To find a longitudinal speed of sound of 3.75 km/s, within 0.10 km/s, among 9 crystals of space group Imm2 that contain arsenic, I ran PBEsol calculations in VASP 6.6.1 for one candidate after another. The mean atomic mass of each candidate is already known and is listed below.

```
candidate    mean atomic mass (u)
Al3AsP2                        36
B3AsP2                         28
Al3AsPN                        33
Al2Ga2InAs5                    68
GaIn2Sb2As                    103
Ga3AsP2                        58
AlGaInAs3                      73
In3AsP2                        80
AlIn2As2N                      70
```

Among crystals of space group Imm2 that contain arsenic, a higher mean atomic mass has generally gone together with a lower longitudinal speed of sound in earlier results. The selection here is guided accordingly. The calculation for AlIn2As2N, the first candidate, gives 4.65 km/s. The value is too high. Moving to a higher mean atomic mass, the next candidate was In3AsP2, with 80 u, and it gave 4.52 km/s. That is too high, so the next candidate should have a higher mean atomic mass: GaIn2Sb2As, at 103 u. It gave 3.80 km/s. This is the crystal in question, and the search ends after three runs.